## Finding the thickness of a film with (110) faces that gives HgS (zinc blende) a chosen minimum direct gap

Here the thickness of a film with (110) faces serves as the setting to be tuned. The goal is a minimum direct gap of 0.797 eV for HgS (zinc blende), within 0.050 eV, as calculated with PBE in CP2K 2026.2. The crystal structures had been relaxed with PBEsol before these calculations. The calculations are available only at the following settings: 4.2, 8.3, 12.5 and 16.6 Å.

Starting at 16.6 Å, the calculation returns 0.303 eV.

The first run was made at an extreme setting. Its result was too low. This left only the settings on one side as candidates. The next choice was 8.3 Å, which gave 0.771 eV.

With this result, the target of 0.797 eV is met within the tolerance. The search is complete.